# Adjusting share of Te replaced by Bi to reach a set film height for HfTeS (sheet)

At which share of Te replaced by Bi does the film height of HfTeS (sheet) come to 3.441 Å, within 0.006 Å? This is determined by calculations with PBE in VASP 6.6.1. Only 0, 8.33, 14.29 and 25 % are available as settings for the runs.

The first run, at 8.33 %, gives 3.426 Å.

Too low. With one point the trend is unknown, so 14.29 % is tried next, giving 3.441 Å.

That meets the target of 3.441 Å within the set tolerance, so no further runs are needed.